Here the search runs over 10 crystals that contain chlorine. The aim is a band gap of 5.41 eV, within 0.20 eV, and each candidate is calculated separately with TPSS in VASP.

The following table lists the known mean atomic mass of every candidate.

| candidate | structure | mean atomic mass (u) |
|---|---|---|
| CsRbAgSbCl6 | F-43m | 66.07 |
| Na2BrCl | P4/mmm | 40.33 |
| Cs2GeCl6 | Fm-3m | 61.24 |
| CsCdCl3 | cubic perovskite | 70.33 |
| Rb2AgBiCl6 | Fm-3m | 70.05 |
| Cs2PtCl6 | Fm-3m | 74.84 |
| BaSrCl4 | P4/mmm | 61.12 |
| CsRbAgAuCl6 | F-43m | 73.59 |
| NaCl | rock salt | 29.22 |
| Na2SnCl6 | Fm-3m | 41.93 |

Among crystals that contain chlorine, a higher mean atomic mass has mostly gone together with a smaller band gap in earlier results, and the search makes use of this.

First we calculate CsRbAgAuCl6, which gives 0.00 eV. To bring the value up, we move to a lower mean atomic mass and take NaCl, at 29.22 u. The calculation gives 5.38 eV. With this, the crystal that matches the target of 5.41 eV has been found.